Runs in the unnamed plane-wave code with r2SCAN are used to find the share of Ge replaced by Si at which the lattice parameter a of Ge3N4 (I-43d) comes to 6.6133 Å, to within 0.0200 Å. Calculations are limited to 0, 16.7, 50, 83.3 and 100 %.

At 0 %, the first calculation gives 6.8058 Å. The first run used the setting at one end of the range, and its value was too high. Only settings on one side remain, so 50 % is next. It gives 6.6241 Å. That meets the target: at 50 % the value is 6.6241 Å, against 6.6133 Å, after two runs.